Suppose we need the volume per atom of PtIrSi2 (P2_1/m) to be 15.090 Å³, to within 0.020 Å³. At which biaxial strain in the (010) plane does that happen? Calculations with PBE in VASP 6.6.1 can tell us. For this question, the allowed settings are -1, 0, +1 and +2 %. A run at any other setting is not possible.

At 0 %, the first run comes out at 14.932 Å³. So far the value is too low. Since stretching a crystal usually gives it more volume, the next setting should lie on the side this points to, so we try +1 %. It gives 15.093 Å³. We are now within the tolerance, which ends the search after two runs. If we interpolate between the runs, the setting for exactly 15.090 Å³ comes out at about +0.98 %.